## Finding the biaxial strain in the (001) plane that gives YSc4N5 (Immm) a chosen mean nearest-neighbour distance

For YSc4N5 (Immm), the task is to find the biaxial strain in the (001) plane at which the mean nearest-neighbour distance equals 2.2456 Å to within 0.0030 Å. The runs below are PET-OMat-S calculations done in UPET 0.3.1. The runs can only be made at the following settings: -3, -1.5, 0, +1.5 and +3 %.

As a starting point, we take 0 %. The result is 2.2592 Å. At this point the value is too high. It is known that stretching a crystal usually moves its atoms apart, so the search moves to -3 %. The result there is 2.2290 Å. Following a straight line through the last two points, the target should lie near -1.4 %. So the next run is at -1.5 %, the closest setting, and gives 2.2439 Å. This is within the tolerance, so the search ends after three runs.

The runs discussed above are gathered in the following table, listed in the order they were carried out.

```
strain (%)  mean nearest-neighbour distance (Å)
0                                        2.2592
-3                                       2.2290
-1.5                                     2.2439
```